Calculations with PBEsol in VASP are used to find the biaxial strain in the (001) plane at which the effective hole mass of LaTiAlPbO6 (P4_2/mmc) is 0.68 mₑ, within 0.01 mₑ. Runs can be performed at -3, -2, -1 and 0 % and at no other settings.

The search begins at -1 %, where the value is 0.79 mₑ. The value exceeds the target. Since one run does not indicate the direction of change, a second calculation is made at -2 %. It gives 0.73 mₑ. A straight line through the last two runs reaches the target at about -2.8 %. The nearest available setting, -3 %, gives 0.68 mₑ. The result is within the tolerance, so the search is complete after three runs.